Using PBE in FLEUR, we calculate the minimum direct gap of 11 crystals that contain magnesium one at a time until one lies within 0.040 eV of 2.165 eV. These calculations start from structures relaxed with PBEsol.

The following table gives the known mean atomic mass for each candidate.

```
candidate,structure,mean atomic mass (u)
Mg3AsH3,Pm-3m,21.55
CaMg2N2,P-3m1,23.34
SrMg2Bi2,P-3m1,110.84
MgZn3O4,P3m1,35.56
MgGeO3,Pnma,28.99
Mg3CdSeS3,P3m1,45.06
Mg3Cd2O5,Immm,37.77
MgCdSn2O6,R3,47.01
Mg3ZnSe4,R-3m,56.77
SrMg2Sb2,P-3m1,75.95
Mg3Zn2S5,Immm,36.40
```

For crystals that contain magnesium, earlier results link a higher mean atomic mass to a smaller minimum direct gap in most cases. The choice of candidates follows this rule.

1. First we calculate MgZn3O4: the minimum direct gap is 1.244 eV.
2. We need a higher value and therefore a lower mean atomic mass. The next candidate, Mg3AsH3 (21.55 u), yields 2.269 eV.
3. Drawing a straight line through the last two results gives a mean atomic mass of about 22.97 u for the target. Next, then, is CaMg2N2 (23.34 u), with 2.191 eV.

This crystal is the one that was looked for, and the search ends.